A minimum direct gap of 2.614 eV, to within 0.070 eV, is sought among 10 crystals that contain arsenic. One candidate at a time is calculated with B3PW91 in PySCF. All crystal structures had first been relaxed with r2SCAN before the values were calculated. For each candidate, the mean atomic mass is available in advance, as shown below.

\begin{tabular}{lr}
\hline
candidate & mean atomic mass (u) \\
\hline
Ga4As3P (Amm2) & 67 \\
Ga3InAs4 (Amm2) & 78 \\
Al4As3P (Amm2) & 45 \\
Al3BiSbAs (P3m1) & 81 \\
In2AsP (P3m1) & 84 \\
SrAsH (R3m) & 55 \\
In4As3P (Amm2) & 89 \\
Al3SbAsP (P3m1) & 51 \\
AlGaIn2As4 (P-4m2) & 78 \\
Sn3As4 (P-43m) & 94 \\
\hline
\end{tabular}

For crystals that contain arsenic, a smaller minimum direct gap has mostly been found together with a higher mean atomic mass in earlier results, and candidates are chosen on this basis. The search is begun with In2AsP, for which 1.000 eV is obtained. The value falls short of the target. Next, Al4As3P is chosen for its lower mean atomic mass (45 u), and 2.685 eV is obtained. By a straight line through the last two points, the target lies near a mean atomic mass of 47 u. Al3SbAsP, with 51 u, comes closest and gives 1.691 eV. On the basis of the results obtained and the rule by which the search was guided, the wanted crystal is expected to have a mean atomic mass between 45 u and 51 u. No untried candidate falls within this range, and the search is therefore closed without a match. The closest result, 2.685 eV, was obtained for Al4As3P.